At which biaxial strain in the (0001) plane does the mean nearest-neighbour distance of Ge2SnSe3 (P-3m1) reach 2.877 Å, within 0.001 Å? Calculations with MACE-MPA-0 in MACE answer this. Only the settings -0.5, 0, +0.5 and +1 % are available for the runs, so the answer has to be one of these.

The search begins with a run at 0 %, which gives 2.869 Å. The value so far is too low. Since stretching a crystal usually moves its atoms apart, the next setting to try is +0.5 %, which gives 2.873 Å.

The linear estimate from the last two runs is about +1.00 %. The closest setting we can use is +1 %, and there the result is 2.877 Å. This meets the target of 2.877 Å within the tolerance, and the search ends.